This search seeks the biaxial strain in the (001) plane for which Ta3Al5 (Pmmm) has an in-plane stress of 3.40 GPa, with a tolerance of 0.40 GPa. Each run is a PBE calculation performed in VASP. Within this study, a crystal can be evaluated at -2, -1, +1 and +2 % only.

A first calculation is made at -2 % and returns -5.03 GPa. The result up to this point is too low. Given that more stretching needs more tensile stress, the setting +1 % is examined next. It gives 2.03 GPa. Drawing a straight line through the two most recent points, one expects the target at roughly +1.6 %. The run at +2 %, the nearest available setting, gives 3.65 GPa. This is within the tolerance around the target, and no further runs are needed. The search required three runs in total.